Which of 15 crystals that contain zirconium has a band gap of 3.580 eV, within 0.200 eV? We calculate the band gap for one candidate at a time with HSE03 in VASP. The structures were relaxed beforehand with r2SCAN.

As a guide, here is the known mean atomic mass of every candidate.

```
candidate              mean atomic mass (u)
ZrWSn2Se4S4 (C2/m)                     79.7
SrZrO3 (I4/mcm)                        45.4
ZrPtSi (Pnma)                         104.8
ZrTi2Pb3O9 (P4/mmm)                    63.5
ZrCoSb (half-Heusler)                  90.6
ZrHfTi2O8 (Pmmm)                       41.1
Zr2HfTiO8 (P1)                         44.7
ZrC (WC type)                          51.6
Zr2As2S (P-3m1)                        72.9
ZrTiO4 (Pmmm)                          33.8
BaCa3Zr4O12 (P-42m)                    40.7
Sr2ZrTiO6 (P4/mmm)                     41.0
ZrHfSi2O8 (Immm)                       37.8
ZrO2 (P4_2/nmc)                        41.1
BaCaZr2O6 (Amm2)                       45.6
```

Earlier results for crystals that contain zirconium link the two properties: a higher mean atomic mass usually means a smaller band gap. We use this to choose. We start with ZrWSn2Se4S4, which gives 0.000 eV. That is too low. So we take a crystal with a lower mean atomic mass: Sr2ZrTiO6, at 41.0 u. It gives 3.563 eV. This is the crystal we looked for.